Goal for Co2CuBiO4 (C2/m): find the pressure at which its density reaches 8.82 g/cm³, within 0.04 g/cm³. We calculate this with LDA in CP2K. The available settings are limited to 0, 5, 10, 15 and 20 GPa, and the answer must be sought among these.

First run at 0 GPa: 8.61 g/cm³. With the value too low and knowing that pressure raises the density, we step over to 5 GPa. That run gives 8.84 g/cm³.

Close enough to 8.82 g/cm³, so we're done. By interpolation between runs, 8.82 g/cm³ exactly would sit at about 4.57 GPa.